# Tuning the density of CrFeCo4Ge2 (R-3m) by biaxial strain in the (0001) plane

Using VASP with PBEsol, runs at several values of the biaxial strain in the (0001) plane are made until the density of CrFeCo4Ge2 (R-3m) is within 0.03 g/cm³ of 8.83 g/cm³. Runs are available only at the following settings: -2, -1, 0, +1 and +2 %.

The first run, at 0 %, gives 8.94 g/cm³. At this point the value is too high. We know that stretching a crystal usually lowers its density. Following that, the next choice is +2 %, and the result is 8.69 g/cm³. From a straight line through the two latest results, the target should be reached at roughly +0.9 %. At +1 %, the nearest setting available, the result is 8.82 g/cm³. That is within the tolerance of the target, so the search ends after three runs in total.